At what strain along [0001] under uniaxial stress does the c-axis Drude plasma energy of LaCu2 (P6/mmm) reach 4.344 eV, to within 0.004 eV? This is answered with a series of PBEsol calculations in the unnamed plane-wave code. Only the settings 0, +0.8, +1.6 and +2.4 % are available for runs in this workflow.

The first run, at +2.4 %, gives 4.244 eV.

With the first run at the limit of the range giving too low a value, the remaining settings all lie on one side of it. Of these, +1.6 % is taken next. The result is 4.344 eV. As this falls within the tolerance, the search is complete after two runs.